Which of the 14 crystals that contain titanium has a volume per atom of 14.432 Å³, give or take 0.200 Å³? I checked one candidate at a time with MACE-MPA-0 calculations in MACE. Here are the known values of the mean atomic mass for all the candidates.

```
candidate,structure,mean atomic mass (u)
Li4TiCO6,C2,15.30
Ti3NiSi4,Pm,39.33
LaYTi2O6,P-3m1,41.95
Li2TiMoO6,R3,25.37
HfTiSiGeO8,I-4m2,37.92
LaSc2TiO6,R3,37.27
LiTiPt2,Heusler,111.24
HfTiGe2O6,I4mm,46.76
Ti2MnAl2FeCu2,P-4m2,48.45
HfTiC2,R-3m,62.59
MgTi4ZnS8,F-43m,38.40
Ti2MoSnO8,Immm,36.53
Ti3N2,R-3c,34.32
Sr2HfTiO6,C2/m,49.76
```

Earlier results for crystals that contain titanium show that those with a higher mean atomic mass mostly have a larger volume per atom as well, so I used that to guide the choice.

I started with LaYTi2O6, which gave 13.554 Å³.

To bring the value up, I chose Sr2HfTiO6, with a higher mean atomic mass of 49.76 u, and it gave 13.082 Å³.

That moved away from the target. So for Sr2HfTiO6 the mean atomic mass alone doesn't decide it. Since the result was too low, I moved to a crystal with a higher mean atomic mass, HfTiC2 (62.59 u), and got 11.455 Å³.

Against the rule of thumb, HfTiC2 took the result further from the target, which shows that the mean atomic mass isn't all that matters. With the result too low, LiTiPt2 came next because of its higher mean atomic mass (111.24 u). It gave 14.571 Å³.

This one fits, and the search ended after four runs.